Goal: find the pressure at which CuS (P4_2/mmc) has a Fermi velocity of 6.69 ×10⁵ m/s, within 0.03 ×10⁵ m/s. We use PBE+D3(BJ) calculations in Quantum ESPRESSO 7.5. The structures used here come from an earlier relaxation with PBE. Values are available at 0, 5, 10 and 20 GPa. Other settings have no entries.

The search begins at 5 GPa, with a result of 6.33 ×10⁵ m/s. This is below the target, and the direction is not yet known. The next run is at 10 GPa and gives 6.52 ×10⁵ m/s. The direction is right, but the step was too small. A run at 20 GPa gives 6.68 ×10⁵ m/s. This matches the target of 6.69 ×10⁵ m/s within the tolerance. The search stops after three runs.

Each run described above appears in the table below, in order.

| pressure (GPa) | mean Fermi velocity (×10⁵ m/s) |
|---|---|
| 5 | 6.33 |
| 10 | 6.52 |
| 20 | 6.68 |